Finding the biaxial strain in the (100) plane at which the in-plane stress of NiCu3 (Cmmm) is 3.328 GPa, within 0.600 GPa, took several PET-OMat-S calculations in UPET 0.3.1, which I describe below. Bear in mind that the calculations can be set up at -2.4, -1.2, +1.2 and +2.4 % and at no other settings.

To begin with I tried -1.2 %, which gave -3.260 GPa. The value so far was too low, and since more stretching needs more tensile stress, the next setting had to lie on the side that corrects this. I chose +2.4 %, which gave 6.289 GPa. On a straight line through the previous two points the target falls at about +1.3 %. Taking the nearest setting, +1.2 %, gave 3.247 GPa. Since this lies within the tolerance, the search was complete after three runs.